The aim is to find the strain along [0001] under uniaxial stress at which MgZn2CdS4 (P3m1) has a transverse strain of -0.383 %, within 0.090 %. Each run is a PBEsol calculation in the unnamed code. The search is limited to the settings -3, -1.5, +1.5 and +3 %, since runs are possible there and nowhere else.

A first run at -3 % gives 0.947 %. So far the result is too high. It is known that a crystal that is stretched in one direction usually shrinks across it. This points to -1.5 % as the next setting, which gives 0.464 %. A linear estimate from the last two runs points to about +1.1 %. The closest setting on offer is +1.5 %. It gives -0.438 %. That meets the target within the tolerance, so the search finishes with three runs.